# Search among strontium-doped crystals that contain lanthanum for a given substitution energy

I am looking for a crystal among 10 strontium-doped crystals that contain lanthanum whose substitution energy is 0.417 eV, give or take 0.100 eV. Each candidate is calculated separately with PBEsol in the unnamed code. Earlier calculations give the distance to the site's neighbours for each candidate, as follows.

| candidate | crystal structure | defect | mean distance to neighbours (Å) |
|---|---|---|---|
| La3Ag4Sn4 | Immm | Sr-doped, cell of 33 atoms | 3.3300 |
| LaInPd2 | P6_3/mmc | Sr-doped, cell of 32 atoms | 3.1374 |
| LaAuPb | P6_3mc | Sr-doped, cell of 24 atoms | 3.5016 |
| LaScO3 | Pnma | Sr-doped, cell of 40 atoms | 2.6777 |
| La | fcc | Sr-doped, cell of 36 atoms | 3.7745 |
| LaYO3 | R32 | Sr-doped, cell of 30 atoms | 2.5156 |
| Ba2LaNbO6 | C2/m | Sr-doped, cell of 40 atoms | 2.4225 |
| LaN3O6 | R3m | Sr-doped, cell of 50 atoms | 2.6465 |
| LaSi2 | I4_1/amd | Sr-doped, cell of 30 atoms | 3.2228 |
| LaTbCo4 | F-43m | Sr-doped, cell of 24 atoms | 3.0272 |

Earlier results for strontium-doped crystals that contain lanthanum show that those with a larger distance to the site's neighbours mostly have a lower substitution energy. This relation guides the choice among the candidates.

The first candidate is Sr-doped La3Ag4Sn4, with a substitution energy of 0.577 eV.

Since the result is above the target, I picked a crystal with a larger distance to the site's neighbours: Sr-doped LaAuPb, at 3.5016 Å. It gives 0.432 eV.

This is the crystal I was looking for, so the search ends here.